Target minimum direct gap for CsGaS2 (C2/c) and the biaxial strain in the (001) plane that yields it

For CsGaS2 (C2/c), the biaxial strain in the (001) plane is changed until the minimum direct gap comes to 2.624 eV, within 0.009 eV. Method: LDA. Program: VASP. The crystal structures come from an earlier relaxation with PBE. Runs are available only at -2.4, -1.2, 0, +1.2 and +2.4 %.

The first run is at 0 %. It gives 2.700 eV. Too high. A second run at +2.4 % shows which way to go. It gives 2.618 eV. This meets the target of 2.624 eV. No further runs. An interpolation between the runs puts exactly 2.624 eV at about +2.22 %.